Thickness of a film with (001) faces required for a target mean nearest-neighbour distance in AgAs2 (Pnnm)

At which thickness of a film with (001) faces does the mean nearest-neighbour distance of AgAs2 (Pnnm) reach 2.5345 Å, within 0.0003 Å? Calculations with PBE in VASP answer this. The available settings are limited to 4.5, 6.8, 9.1 and 11.3 Å.

At 6.8 Å, the first result is 2.5279 Å. Too low, but the direction is not yet known, so the next run is at 11.3 Å. It gives 2.5354 Å. With the target between the values at 6.8 Å and 11.3 Å, the run at 9.1 Å comes next and gives 2.5346 Å. This meets the target of 2.5345 Å within the tolerance, and the search stops after three runs.